Setting the Young's modulus of Si5Ge6Sn (Pm) by adjustment of the share of Ge replaced by C

To find the share of Ge replaced by C that brings the Young's modulus of Si5Ge6Sn (Pm) to 302.97 GPa within 10.00 GPa, a series of PET-MAD-S 1.6 calculations was run in UPET 0.3.1. Calculations are, however, available only at 16.7, 66.7, 83.3 and 100 %, so the answer must be drawn from these settings alone.

The calculation at 66.7 % returns 171.09 GPa. The result lies below the target, but one run cannot indicate the direction to move. A second run at 100 % gives 372.08 GPa. A linear estimate from the last two points places the target near 89 %, so the next run is at 83.3 %, the closest setting available. It gives 300.37 GPa. This agrees with the target of 302.97 GPa to within the tolerance, and the search ends after three runs.